We search 13 crystals that contain lead for a band gap of 1.31 eV, with a tolerance of 0.10 eV. Candidates are calculated one by one using PBEsol in VASP 6.6.1. The crystal structures were relaxed with PBE before these calculations. The mean atomic mass needs no new calculation. Its values for all candidates are:

| candidate | structure | mean atomic mass (u) |
|---|---|---|
| K2Si2Pb2O7 | P-3 | 50.83 |
| Cs2GePbBr6 | P4/mmm | 102.51 |
| PdSn2Pb2 | P2/c | 151.65 |
| ZnIn2PbO6 | P-6m2 | 59.82 |
| PbZrO3 | cubic perovskite | 69.28 |
| ScPb2BiO6 | Amm2 | 76.43 |
| PbCl2 | rutile | 92.70 |
| SnPb4SeS4 | I4mm | 115.47 |
| K3NaPb8 | P3m1 | 149.82 |
| SiGe2Pb3C6 | P31m | 72.25 |
| PtRhPb4 | Cmme | 187.80 |
| Ge2SnPb | P3m1 | 117.79 |
| Sr2ZrPbO6 | P4/mbm | 56.97 |

Earlier results for crystals that contain lead show that those with a higher mean atomic mass mostly have a smaller band gap. This guides the choice of the next candidate.

The first candidate is PbCl2. Its band gap comes out as 2.99 eV. The value is too high. PdSn2Pb2, with a higher mean atomic mass of 151.65 u, comes next and gives 0.00 eV. The last two results, joined by a straight line, point to a mean atomic mass near 125.82 u. Running Ge2SnPb, whose mean atomic mass of 117.79 u is the nearest among those left, gives 0.00 eV. Since the value is below the target, the next choice is Cs2GePbBr6, whose mean atomic mass is lower at 102.51 u. The result is 1.00 eV. The search ends without a match. Based on the results so far and the search rule, the wanted crystal should have a mean atomic mass between 92.70 u and 102.51 u, but none of the untried candidates falls in that range. The closest result came from Cs2GePbBr6, with 1.00 eV.